## Target volume per atom of SiO2 (I-42d): scan over pressure

The volume per atom of SiO2 (I-42d) was to be brought to 11.67 Å³, within 0.20 Å³, by choice of the pressure. The runs used r2SCAN in VASP. The set of settings was fixed in advance at 0, 2, 4 and 8 GPa, so runs could be made at these values only.

The first run, at 0 GPa, gave 15.03 Å³. So far the value had been too high. It is known that pressure lowers the volume per atom. On that basis 2 GPa was chosen next, and it gave 13.88 Å³. The last two runs, joined by a straight line, met the target near 5.8 GPa. The next run used 4 GPa, as near as was available, and gave 13.00 Å³. A linear estimate from the last two runs put the target at about 7.0 GPa. The run was made at 8 GPa, the nearest available, and gave 11.73 Å³. The value lay within the tolerance, which ended the search.